Target effective electron mass for MgZnW2O8 (P2): a search over biaxial strain in the (001) plane

Question: what biaxial strain in the (001) plane gives MgZnW2O8 (P2) an effective electron mass of 1.66 mₑ, within 0.02 mₑ? The runs below use r2SCAN as implemented in VASP. Before these calculations, all structures were relaxed with PBE. Available settings: 0, +1, +2 and +3 %. Calculations at other settings are not possible.

At +1 %, the result is 1.69 mₑ. Too high so far. I probe +3 % to see which way the value moves, and obtain 1.54 mₑ. Runs at +1 % and +3 % enclose the target, so I go to +2 %. It gives 1.60 mₑ. Outcome: no suitable setting. +1 % and +2 % are neighbouring settings whose results enclose 1.66 mₑ, but each misses the tolerance. Best of the two is +1 % (1.69 mₑ). By linear interpolation the target would be met at about +1.3 %.